This entry records a search for the biaxial strain in the (0001) plane at which K3Sb2Cl9 (P321) has an in-plane stress of -0.192 GPa, to within 0.040 GPa. All runs use PBEsol in VASP. No settings other than -3, -1.5, +1.5 and +3 % could be computed in this series.

A first calculation was made at +1.5 %. It gave 0.160 GPa.

The present result is too high, and because more stretching needs more tensile stress, the appropriate side of the range is clear. The next run, at -3 %, returned -0.413 GPa.

A straight line through the last two runs reaches the target at about -1.3 %. The nearest available setting, -1.5 %, gave -0.185 GPa.

This result falls within the accepted tolerance around the target of -0.192 GPa. No further setting was tested.